### Setting the volume per atom of ZnCdSeS (Pm) by strain along [010] under uniaxial stress

Calculations with PET-OMAD-S+D3(BJ) in UPET were run to find the strain along [010] under uniaxial stress that brings the volume per atom of ZnCdSeS (Pm) to 22.631 Å³, within 0.020 Å³. Calculations can only be run at -2, -1, 0, +1 and +2 %.

The first run, at 0 %, gives 22.723 Å³.

Because stretching a crystal usually gives it more volume, a value that is too high calls for a move toward −1 %. The run there gives 22.643 Å³.

This lies within the tolerance, and the search ends here.